Using the share of In replaced by Al to bring the shear modulus of In2O3 (R-3c) to a chosen value

What we set out to find was the share of In replaced by Al that brought the shear modulus of In2O3 (R-3c) to 92 GPa within 4 GPa, using PBE calculations in VASP. Only the settings 0, 25, 50, 75 and 100 % are admissible for the calculations.

At 25 %, the starting point, the calculation gave 72 GPa. That was too low, and from one run we could not tell which way to move, so we ran a second one at 50 %. It gave 94 GPa. That landed within the tolerance, which ended the search.